Finding the share of Br replaced by I that gives CsBr (CsCl type) a chosen Debye temperature

The question now is at which share of Br replaced by I the Debye temperature of CsBr (CsCl type) reaches 120.95 K, to within 0.20 K. I answer it with PET-OMAD-S calculations in UPET 0.3.1. My calculations are limited to the following settings: 0, 25, 75 and 100 %.

At 75 % I obtain 121.56 K.

That is too high, and a single run does not tell me which way to go, so I try 25 % next. This gives 129.96 K.

Wrong direction, then. At 100 %, on the other side, the result is 120.94 K.

At 100 %, with 120.94 K, the target of 120.95 K is met after three runs.

An interpolation between the runs puts the exact value of 120.95 K at about 99.6 %.

For reference, here are all of these runs in the order I carried them out.

| share replaced (%) | elastic Debye temperature (K) |
|---|---|
| 75 | 121.56 |
| 25 | 129.96 |
| 100 | 120.94 |